Finding the strain along [110] under uniaxial stress that gives SrC2 (I4/mmm) a desired band gap

At which strain along [110] under uniaxial stress does the band gap of SrC2 (I4/mmm) come to 1.670 eV, within 0.006 eV? We settle this by calculations with PBE in VASP 6.6.1. Calculations are available only at the following settings: -2, -1, 0, +1 and +2 %.

The search opens with a run at 0 %, which gives 1.688 eV. Since the result is too high and one point says nothing about the trend, we add a run at -1 %. It gives 1.658 eV. Neither -1 % nor 0 % gives a result within the tolerance, although the target of 1.670 eV lies between their results. Since they are neighbouring settings, there is nothing left to try. We report -1 % as the closest, with 1.658 eV, and note that a straight line between the two results reaches the target near -0.6 %.